The task: find which of 13 crystals of two elements reaches a transverse speed of sound of 3.3 km/s, within 0.2 km/s, calculating one candidate at a time with r2SCAN+SOC in VASP.

Each candidate comes with a known mean atomic mass, listed below.

| candidate | mean atomic mass (u) |
|---|---|
| AlN (rock salt) | 20 |
| TaP (I4_1md) | 106 |
| ScF3 (ReO3 type) | 25 |
| TaAs (I4_1md) | 128 |
| Si3As4 (P-43m) | 55 |
| Ge3As4 (P-43m) | 74 |
| YSb (rock salt) | 105 |
| TlCl (rock salt) | 120 |
| YPb3 (Cu3Au type) | 178 |
| YBi (rock salt) | 149 |
| AlF3 (ReO3 type) | 21 |
| InSb (wurtzite) | 118 |
| InAs (wurtzite) | 95 |

In earlier results for crystals of two elements, mean atomic mass and transverse speed of sound mostly move in opposite directions, a higher mean atomic mass coming with lower values of transverse speed of sound. The next candidate is chosen accordingly.

1. For Ge3As4, the first candidate, the transverse speed of sound is 2.6 km/s.
2. Too low. Moving to a lower mean atomic mass, the next candidate is Si3As4 (55 u), which yields 3.3 km/s.

That meets the target of 3.3 km/s, and the search stops after two runs.